The question for ScGaN2 (P3m1) is at which biaxial strain in the (0001) plane its in-plane stress reaches −3.5 GPa, within 0.7 GPa. We are answering it with PBE calculations in VASP. We can carry out the calculations at -3, -1.5, +1.5 and +3 %, and at no other settings.

We started at +1.5 % and got 3.3 GPa.
Our current value is too high, and more stretching needs more tensile stress. That tells us which side to search, so the next setting was −3 %, giving −8.2 GPa.
A linear estimate from the last two runs points to about −1.2 %. The nearest available setting is −1.5 %, and it gives −3.8 GPa.
This meets the target of −3.5 GPa within the tolerance, and the search is finished.